# Finding the biaxial strain in the (001) plane that gives WMo4 (Fmmm) a chosen volume per atom

The task is to find the biaxial strain in the (001) plane at which WMo4 (Fmmm) has a volume per atom of 16.1 Å³, give or take 0.1 Å³. We use EAM in LAMMPS and try one setting after another. Only -1, 0, +1 and +2 % are available as settings for the runs, and any answer must be chosen from among them.

A first run at 0 % gives us 15.7 Å³. With a value that is too low, we can use what physics tells us to pick the next setting. In this case stretching a crystal usually gives it more volume, which points toward +1 %, and that setting gives 15.9 Å³.

From a linear estimate based on the latest two runs, the target should be reached at about +2.0 %. We choose +2 % as the nearest setting and obtain 16.1 Å³. The result lies within the tolerance, which means the search is finished. Reaching 16.1 Å³ took three runs.